## Finding the pressure that gives AlCuAg2 (P4/mmm) the wanted density

For AlCuAg2 (P4/mmm), we search for the pressure that gives a density of 8.448 g/cm³ within 0.050 g/cm³, calculating each setting with MACE-MPA-0 in MACE. Keep in mind that calculations are available only at 0, 4, 8 and 16 GPa, so the answer has to be one of these settings.

The first run, at 0 GPa, gives 8.164 g/cm³.

So far the result is too low. Recall that pressure raises the density. Following that, we try 8 GPa next and obtain 8.703 g/cm³.

Drawing a straight line through the last two results, we expect the target at about 4.2 GPa. The nearest setting we can use is 4 GPa, and it gives 8.457 g/cm³.

This is within the tolerance, so the search stops here.